### Lattice parameter a of BaO (rock salt) as a function of share of O replaced by Se

For BaO (rock salt), which share of O replaced by Se gives a lattice parameter a of 6.539 Å, within 0.050 Å? Each run is a PBEsol calculation in VASP 6.6.1. Only the following settings are available: 0, 25, 50, 75 and 100 %.

First run: 25 %, giving 5.864 Å.

This is too low. One run does not show the direction. A second run at 0 % gives 5.489 Å.

The last two runs define a straight line. It hits the target near 70 %. The run at 75 %, the nearest setting, gives 6.371 Å.

A straight line through the last two runs reaches the target at about 89 %. The nearest available setting is 100 %. It gives 6.550 Å.

The target was 6.539 Å. This result is within the tolerance, so the search ends.

Below is every run from the text above, in the order of calculation.

```
share replaced (%),a (Å)
25,5.864
0,5.489
75,6.371
100,6.550
```